We seek the share of Zr replaced by Ti at which Zr3HfO8 (I-42m) has a density of 6.23 g/cm³, to within 0.05 g/cm³, and determine it with PBEsol calculations in VASP 6.6.1. We are restricted to the settings 0, 33.3, 66.7 and 100 %, since these are the only ones for which calculations can be run.

The search starts at 33.3 %, where the calculation gives 6.85 g/cm³.
This is too high, and a single run does not tell us in which direction to move, so a second run is made at 100 %. It gives 6.22 g/cm³.
This lies within the tolerance of the target, so the search ends after two runs.